### Search over biaxial strain in the (100) plane for a target density in SiO2 (I-42d)

This search looks for the biaxial strain in the (100) plane at which SiO2 (I-42d) has a density of 2.050 g/cm³, within 0.010 g/cm³. Each run uses HSE06 in VASP 6.6.1. Runs are available only at -2.4, -1.2, 0, +1.2 and +2.4 %.

Starting at 0 %, the calculation gives 2.147 g/cm³. So far the result is too high. Because stretching a crystal usually lowers its density, the search moved to +2.4 %. That run gave 2.028 g/cm³. The runs at 0 % and +2.4 % lie on either side of the target. The next setting, +1.2 %, lies between them. The result is 2.088 g/cm³. The search ends without a match. The target of 2.050 g/cm³ falls between the results for +1.2 % and +2.4 %. These are adjacent settings. Neither is within the tolerance. +2.4 % comes closest, at 2.028 g/cm³. Interpolating linearly gives about +2.0 %.